# Crystals that contain fluorine with a chosen minimum direct gap

Among 13 crystals that contain fluorine, one is wanted with a minimum direct gap of 7.30 eV, give or take 0.20 eV. The minimum direct gap comes from r2SCAN+rVV10 calculations in VASP, run for one candidate at a time. All calculations start from structures that had already been relaxed with PBE+D3(BJ).

For every candidate, the mean atomic mass is known in advance. Here it is:

```json
[
  {"candidate": "GeF4", "structure": "I4/mmm", "mean atomic mass (u)": 30},
  {"candidate": "GaH4NF4", "structure": "I4/mcm", "mean atomic mass (u)": 16},
  {"candidate": "Na4SrSe2F2", "structure": "P4/mmm", "mean atomic mass (u)": 42},
  {"candidate": "SbOF", "structure": "Pnma", "mean atomic mass (u)": 52},
  {"candidate": "NbF5", "structure": "I4/m", "mean atomic mass (u)": 31},
  {"candidate": "Rb4SrSe2F2", "structure": "P4/mmm", "mean atomic mass (u)": 69},
  {"candidate": "AlCuF4", "structure": "Cmmm", "mean atomic mass (u)": 28},
  {"candidate": "TaSbF8", "structure": "Cmmm", "mean atomic mass (u)": 45},
  {"candidate": "SbOF", "structure": "P2_1/c", "mean atomic mass (u)": 52},
  {"candidate": "AlH4NF4", "structure": "I4/mcm", "mean atomic mass (u)": 12},
  {"candidate": "InH4NF4", "structure": "I4/mcm", "mean atomic mass (u)": 21},
  {"candidate": "CdF2", "structure": "rutile", "mean atomic mass (u)": 50},
  {"candidate": "MgF2", "structure": "R-3m", "mean atomic mass (u)": 21}
]
```

The choice here is guided by earlier results for crystals that contain fluorine, where a higher mean atomic mass has mostly come with a smaller minimum direct gap.

The first candidate is InH4NF4, and its minimum direct gap comes out as 4.65 eV.

Too low. Moving to a lower mean atomic mass, the next choice is AlH4NF4 (12 u), which yields 7.27 eV.

This is the crystal that was being looked for, so the search ends here.